Selection from crystals of three elements by minimum direct gap

To identify which of 14 crystals of three elements reaches a minimum direct gap of 4.504 eV within 0.200 eV, the minimum direct gap is calculated candidate by candidate with B3LYP as implemented in VASP. The crystal structures had previously been relaxed with PBE. For all candidates the mean atomic mass is available beforehand, as given below.

<table>
<tr><th>candidate</th><th>mean atomic mass (u)</th></tr>
<tr><td>CdZnS2 (P3m1)</td><td>60</td></tr>
<tr><td>ZnCd3S4 (P-43m)</td><td>66</td></tr>
<tr><td>GaInN2 (P-4m2)</td><td>53</td></tr>
<tr><td>ZrSn3O8 (P2)</td><td>48</td></tr>
<tr><td>Hg4SeS3 (P3m1)</td><td>122</td></tr>
<tr><td>Tl3PBr6 (Fm-3m)</td><td>112</td></tr>
<tr><td>ScAlO3 (R3c)</td><td>24</td></tr>
<tr><td>SnSe2O6 (Pa-3)</td><td>41</td></tr>
<tr><td>YInO3 (R32)</td><td>50</td></tr>
<tr><td>Mg3Te2S (I-4m2)</td><td>60</td></tr>
<tr><td>TiSn3O8 (I-42m)</td><td>44</td></tr>
<tr><td>Ba4Br6O (P6_3mc)</td><td>95</td></tr>
<tr><td>Al2GaN3 (Cmc2_1)</td><td>28</td></tr>
<tr><td>NbAlO4 (P-4m2)</td><td>31</td></tr>
</table>

For crystals of three elements, it is known from earlier results that the minimum direct gap is mostly smaller where the mean atomic mass is higher. This relation served as a guide in the search.

The first candidate is ZnCd3S4, for which a minimum direct gap of 2.534 eV is obtained.

The result lies below the target. Accordingly, Al2GaN3, whose mean atomic mass of 28 u is lower, is calculated next and gives 5.093 eV.

A straight-line estimate through the latest two results gives a mean atomic mass of about 37 u. Of the candidates not yet calculated, SnSe2O6 lies nearest, at 41 u, and yields 4.623 eV.

This crystal meets the target within the tolerance and is thus the one being looked for.